## Screening crystals of three elements for a chosen maximum zone-centre phonon frequency without LO shift

Our task is to find, among 9 crystals of three elements, a crystal whose maximum zone-centre phonon frequency without LO shift equals 347.66 cm⁻¹ within 10.00 cm⁻¹. Calculations with LDA in VASP 6.6.1 are carried out for one candidate at a time. Earlier calculations provide the mean nearest-neighbour distance for every candidate. These values are collected below.

| candidate | structure | mean nearest-neighbour distance (Å) |
|---|---|---|
| ZrGeO4 | Cmmm | 1.9269 |
| Al3Sb2As | Imm2 | 2.5197 |
| NaTaO3 | cubic perovskite | 2.1250 |
| Al3As2P | Imm2 | 2.3879 |
| PdPt3Si4 | Pm | 2.4132 |
| KScO2 | R-3m | 2.2543 |
| NiRuSi2 | P2_1 | 2.3540 |
| Ni2PdSn | Heusler | 2.5799 |
| HfNF | half-Heusler | 2.1920 |

Since earlier results for crystals of three elements show that a larger mean nearest-neighbour distance mostly accompanies a lower maximum zone-centre phonon frequency without LO shift, we let the mean nearest-neighbour distance guide the choice.

1. Starting with Ni2PdSn, we obtain 228.77 cm⁻¹.
2. The value lies below the target, which points to a crystal with a smaller mean nearest-neighbour distance. For PdPt3Si4, with 2.4132 Å, the result is 411.64 cm⁻¹.
3. Joining the last two results by a straight line, we expect the target at a mean nearest-neighbour distance of roughly 2.4715 Å. Among the candidates left, Al3Sb2As (2.5197 Å) is nearest, and its result is 347.61 cm⁻¹.

This meets the requirement, and the search is complete after three runs.